Here we search for the biaxial strain in the (0001) plane at which the density of Al2O3 (R-3c) equals 3.81 g/cm³ to within 0.01 g/cm³, using PBE in VASP 6.6.1. We can only run the calculation at -2, -1, 0, +1 and +2 %.

At 0 %, the first run gives 3.87 g/cm³. So far the result is too high. We know that stretching a crystal usually lowers its density, and that points the search toward +1 %. The run with +1 % gave 3.81 g/cm³. That is inside the tolerance for a target of 3.81 g/cm³, so we stop after two runs.